For LiIn2BiSe2 (I-4m2), the share of Se replaced by S is varied until the density reaches 5.44 g/cm³, within 0.02 g/cm³. Each value comes from PET-OMAD-S in UPET 0.3.1. Only the settings 0, 25, 50, 75 and 100 % are available for runs.

Starting at 75 %, the result is 5.38 g/cm³. That is too low, and one run does not show which way to go, so a second run is made at 25 %. It gives 5.58 g/cm³.

A straight line through the last two runs reaches the target at about 60 %. The nearest available setting is 50 %, which gives 5.48 g/cm³. The closest result is 5.48 g/cm³ for 50 %, which is still outside the tolerance. Its neighbour setting gives a result on the other side of 5.44 g/cm³, so the target lies between 50 % and 75 %. A straight line through both results crosses the target at about 60 %.